This section seeks, among 12 crystals of four elements, one whose effective hole mass is 1.159 mₑ within 0.070 mₑ. Each candidate is calculated in turn with WC in SIESTA. The table below lists the minimum direct gap of each candidate, taken from earlier calculations.

```
candidate          minimum direct gap (eV)
Zr2HfTiO8 (I-4)                       3.43
MgCd2HgTe4 (Cm)                       0.76
ScAlIn2O6 (C2/m)                      1.49
Ba2TiPbO6 (Fm-3m)                     1.31
Al2Ga3InP6 (P3m1)                     0.95
Sr2ZrPbO6 (Fm-3m)                     2.34
AlGaIn2O6 (P-6m2)                     1.95
Be3HgSeS3 (P3m1)                      1.20
AlGaAg2S4 (I-4)                       1.49
Zn2Al3InO8 (R-3m)                     2.92
ZnCdGe2O6 (R3)                        1.88
In2SiGeO7 (Cm)                        2.41
```

For crystals of four elements, earlier results indicate that a larger minimum direct gap usually comes with a larger effective hole mass. The search uses this as a guide.

First, Al2Ga3InP6 is calculated, giving an effective hole mass of 0.319 mₑ. With the value too low, AlGaIn2O6 follows, having a larger minimum direct gap of 1.95 eV. It gives 1.737 mₑ. With the value too high, Ba2TiPbO6 follows, having a smaller minimum direct gap of 1.31 eV. It gives 1.179 mₑ. With this result inside the tolerance, the search among crystals ends after three runs.